### Formation energy across crystals of space group Pm-3 that contain iridium: search for a target value

Which of 9 crystals of space group Pm-3 that contain iridium has a formation energy of −0.2877 eV/atom, within 0.0100 eV/atom? The formation energy is calculated with PET-MAD-S 1.6 in UPET, one candidate at a time.

Each candidate's volume per atom, known from earlier calculations, is shown in the table.

```json
[
  {"candidate": "PtIrMo6", "volume per atom (Å³)": 15.41},
  {"candidate": "IrW7", "volume per atom (Å³)": 15.84},
  {"candidate": "AlIrMo6", "volume per atom (Å³)": 15.21},
  {"candidate": "Nb6AuIr", "volume per atom (Å³)": 17.44},
  {"candidate": "IrMo7", "volume per atom (Å³)": 15.54},
  {"candidate": "Ta7Ir", "volume per atom (Å³)": 17.46},
  {"candidate": "Ti7Ir", "volume per atom (Å³)": 16.43},
  {"candidate": "Ti6AuIr", "volume per atom (Å³)": 16.15},
  {"candidate": "RhIrMo6", "volume per atom (Å³)": 15.26}
]
```

For crystals of space group Pm-3 that contain iridium, a larger volume per atom has mostly gone with a lower formation energy in earlier results. The choice is guided by that. The first candidate is IrW7, and its formation energy comes out as −0.0090 eV/atom. That is too high, so a crystal with a larger volume per atom is next: Nb6AuIr, whose volume per atom is 17.44 Å³. It gives −0.2821 eV/atom. With a result matching −0.2877 eV/atom, this crystal is the one looked for. It took two runs.